Finding a crystal with a given effective electron mass among crystals of three elements

Among 11 crystals of three elements, we looked for an effective electron mass of 0.305 mₑ, within 0.020 mₑ. The effective electron mass was computed with PBE+D3(BJ) in CP2K 2026.2 for one candidate at a time. Before these calculations, the structures were relaxed with r2SCAN.

Earlier calculations give the minimum direct gap of every candidate. These values are listed below.

```
candidate	minimum direct gap (eV)
Al2In3Sb5 (C2)	0.35
In2Ge2O7 (Fd-3m)	1.51
MgSiO3 (P2_1/c)	4.90
K2GeBr6 (P4/mnc)	0.93
AlGa4As5 (R3m)	0.64
LiInSe2 (I-42d)	1.63
B3PN2 (Imm2)	0.86
LiInTe2 (I-42d)	1.39
Si11GeN16 (P1)	4.53
K2SnBr6 (P4/mnc)	1.53
K2TeBr6 (P4/mnc)	2.38
```

Earlier results for crystals of three elements show that those with a larger minimum direct gap mostly have a larger effective electron mass. We used this to guide the choice.

The first candidate is LiInTe2. Its effective electron mass is 0.172 mₑ. The value is too low. The next candidate, K2TeBr6, has a larger minimum direct gap of 2.38 eV and gives 0.618 mₑ. A straight line through the last two results points to a minimum direct gap near 1.69 eV. The nearest candidate left is LiInSe2 (1.63 eV), and it gives 0.213 mₑ. The search ends here with no result. The minimum direct gap sought lies between 1.63 eV and 2.38 eV, as follows from the computed values and the search rule. None of the uncomputed candidates falls in this window. The closest result remains that of LiInSe2, at 0.213 mₑ, against a target of 0.305 mₑ.